# Adjustment of the maximum zone-centre phonon frequency without LO shift of CuPd (CsCl type) by biaxial strain in the (111) plane

The following runs, performed with PBEsol in the unnamed plane-wave code, seek the biaxial strain in the (111) plane that brings the maximum zone-centre phonon frequency without LO shift of CuPd (CsCl type) to 228.7 cm⁻¹, with a tolerance of 0.9 cm⁻¹. Calculations are available only at the following settings: -1.5, -1, -0.5 and 0 %.

Starting at 0 %, the value obtained is 222.8 cm⁻¹. At the extreme setting used first, the value was too low. This leaves only the settings on one side to be tried. The run at -0.5 % gives 228.8 cm⁻¹. This lies within the tolerance around the target of 228.7 cm⁻¹, and the search ends after two runs.